Control of mean nearest-neighbour distance in Al2O3 (R-3c) by biaxial strain in the (0001) plane

Using PBE in Quantum ESPRESSO 7.5, runs at several settings of the biaxial strain in the (0001) plane are made until the mean nearest-neighbour distance of Al2O3 (R-3c) lies within 0.002 Å of 1.865 Å. Calculations are available only at -3.6, -2.4, -1.2 and 0 %.

The search begins at -2.4 %, with a result of 1.851 Å. It is known that stretching a crystal usually moves its atoms apart. With the value so far too low, the search moves to -1.2 %, which yields 1.864 Å. The result lies within the tolerance, so the search stops here.